### Adjustment of biaxial strain in the (010) plane to obtain a given mean nearest-neighbour distance in SrCu2N2 (P2/m)

At which biaxial strain in the (010) plane does the mean nearest-neighbour distance of SrCu2N2 (P2/m) come to 2.037 Å, within a tolerance of 0.001 Å? This is established through calculations with SevenNet-0 using SevenNet. Only the settings -1.5, -0.75, 0, +0.75 and +1.5 % are accessible to calculation.

The search begins at -1.5 %, where the result is 2.023 Å. The result so far is too low. The relation that stretching a crystal usually moves its atoms apart determines the side on which the search continues, and the calculation at 0 % yields 2.032 Å. A straight line fitted to the last two values meets the target at approximately +0.83 %. The run at +0.75 %, the setting closest to this estimate, returns 2.037 Å. With this result the target of 2.037 Å is met within the tolerance, and the search is complete.